A crystal with a specified formation energy from among crystals of space group P6/mmm

The aim was to identify, among 8 crystals of space group P6/mmm, a crystal whose formation energy is -0.585 eV/atom to within 0.040 eV/atom, with each candidate calculated in turn by PBE in Quantum ESPRESSO.

Earlier calculations provide the mean nearest-neighbour distance for every candidate, as summarized below.

| candidate | mean nearest-neighbour distance (Å) |
|---|---|
| CaMnCo10 | 2.47 |
| HfB2 | 2.05 |
| CsW3O9 | 2.04 |
| CaLi5 | 3.01 |
| Cd2Bi | 3.08 |
| Cs2Zn3SN2 | 2.49 |
| BaAs2 | 2.97 |
| Li3As | 2.53 |

In earlier results for crystals of space group P6/mmm, crystals with a larger mean nearest-neighbour distance mostly had a higher formation energy as well, which guides the selection here.

1. The search starts with Cd2Bi, which yields a formation energy of 0.111 eV/atom.
2. With the result above the target, we turned to Li3As, whose mean nearest-neighbour distance of 2.53 Å is smaller, and found -0.611 eV/atom.

As this value agrees with -0.585 eV/atom within the tolerance, this is the crystal sought, and the search ends here.